Among 12 crystals of space group Pmm2, we looked for a maximum zone-centre phonon frequency without LO shift of 179.86 cm⁻¹ to within 30.00 cm⁻¹, calculating one candidate at a time with MACE-MPA-0 in MACE 0.3.16.

From earlier calculations we had the following values of mean nearest-neighbour distance for the candidates.

```
candidate,mean nearest-neighbour distance (Å)
ZrNb3O8,1.9705
LiAgSiO3,1.7904
NaLiTa2O6,2.0099
Co2Ni6Pd3Pt,2.5497
LiZrNbCu,2.6767
ZrHfPb2O6,2.1542
Ba2HfTiO6,2.1564
In3Cu3Sn2,2.7203
ZnPbSeS,2.5456
Sr2CdGeO5,2.0846
AlGaSbAs,2.5480
Ti3Co2Ni2Si5,2.3657
```

Among crystals of space group Pmm2, a larger mean nearest-neighbour distance had mostly gone with a lower maximum zone-centre phonon frequency without LO shift in earlier results, and we chose candidates accordingly. The first candidate was ZrHfPb2O6, and its maximum zone-centre phonon frequency without LO shift came out as 690.63 cm⁻¹. Too high. The next candidate, LiZrNbCu, had a larger mean nearest-neighbour distance of 2.6767 Å and came out at 399.21 cm⁻¹. This was too high, so a crystal with a larger mean nearest-neighbour distance came next: In3Cu3Sn2, whose mean nearest-neighbour distance is 2.7203 Å. It gave 180.95 cm⁻¹. It was within the tolerance, so this crystal was the one sought and the search stopped.